Which of 9 crystals of 5 elements has a band gap of 5.950 eV, within 0.200 eV? The band gap is calculated for one candidate at a time, with PBE0@PBE in GPAW 26.7.0. The crystal structures were relaxed beforehand with another method, r2SCAN.

The candidates and their known mean atomic masses are listed below.

| candidate | structure | mean atomic mass (u) |
|---|---|---|
| Ba2SrSn4PbO12 | I4/mmm | 62 |
| Cs2Sn2IBr4Cl | P4/mmm | 99 |
| BaSrZrSnO6 | I-4 | 53 |
| KPH2SeO3 | Cm | 25 |
| La2C2BrN4Cl | P-1 | 47 |
| AlGa3InSb4As | Cm | 91 |
| Cs2SnPbBr4Cl2 | I4/mmm | 98 |
| MgZn2CdSi2O8 | C2 | 32 |
| SrLiZrNbO6 | F-43m | 37 |

We choose candidates using a trend in earlier results for crystals of 5 elements. In these, the band gap is mostly smaller when the mean atomic mass is higher.

1. We start with Cs2SnPbBr4Cl2, which gives 2.207 eV.
2. This is under the target. Next is La2C2BrN4Cl, with a lower mean atomic mass of 47 u. The result is 6.069 eV.

This crystal meets the target. The search took two runs.